AlInCdO4 (R3m): finding the right biaxial strain in the (11-20) plane for a target in-plane stress

Take AlInCdO4 (R3m). Which biaxial strain in the (11-20) plane gives it an in-plane stress of -3.665 GPa, to within 0.400 GPa? We'll find out by running MACE-MPA-0+D3(BJ) in MACE 0.3.16. Runs are possible at -1.6, -0.8, +0.8 and +1.6 %. That's the full list.

At +1.6 %, the result is 3.834 GPa. That's our starting point. Our value is too high. Because more stretching needs more tensile stress, the next step is -0.8 %. It gives -1.888 GPa.

A linear estimate from the last two runs says about -1.55 %. Closest available is -1.6 %. It gives -3.734 GPa. This one is within the tolerance. So we are finished. It took three runs.